**Which of the crystals that contain titanium has the wanted mean nearest-neighbour distance**

Which of 11 crystals that contain titanium has a mean nearest-neighbour distance of 1.94 Å, within 0.03 Å? The mean nearest-neighbour distance is calculated for one candidate at a time, with SCAN in VASP.

The table below gives the mean atomic mass of each candidate, which is already known.

```
candidate	structure	mean atomic mass (u)
Ba2TiNbO6	Fm-3m	51.1
TiVN2	Pmm2	31.7
Ca2TiNbO6	P4/mmm	31.7
TiB2	P6/mmm	23.2
TiSe2	P4_2/mnm	68.6
Ti2SiGe	Pmma	49.1
TiO2	P4_2/mnm	26.6
TiW4	R-3m	156.6
Ti2MnOs	Heusler	85.2
HfTiCN	R3m	63.1
HfTiSiC	Pmn2_1	66.6
```

Earlier results for crystals that contain titanium show a trend. Those with a higher mean atomic mass mostly have a larger mean nearest-neighbour distance. We use this to guide the choice.

Ba2TiNbO6 is the first candidate. It gives 2.19 Å. The value exceeds the target. TiB2, whose mean atomic mass is lower at 23.2 u, is calculated next. It gives 1.95 Å. This is the crystal we were looking for. No more candidates are needed.